For Co2Ir (P3m1), the pressure is varied until the lattice parameter a comes to 2.634 Å within 0.001 Å. Runs use VASP with PBE. Runs are possible only at 0, 1.5, 3 and 6 GPa.

Run 1 at 0 GPa: 2.644 Å. So far the value is too high. Given that pressure usually shortens the lattice parameters, 3 GPa is run next and produces 2.634 Å. This is within the tolerance, so the search ends.